Calculations with MACE-MPA-0 in MACE 0.3.16 are used to find the share of Si replaced by Ge at which the density of SnSiO4 (P2) comes to 4.068 g/cm³, within 0.030 g/cm³. The available runs cover 0, 33.3, 66.7 and 100 % and nothing in between.

A first run at 100 % returns 4.299 g/cm³. An extreme setting was tried first, and the result was too high. The settings on the far side of it do not exist, so the search turns to 33.3 %. This run gives 3.869 g/cm³.

Drawing a straight line through the last two points puts the target near 64 %. The closest setting we can use is 66.7 %, and it yields 4.056 g/cm³. With the target reached within the tolerance, no further runs are needed. In total the search took three runs.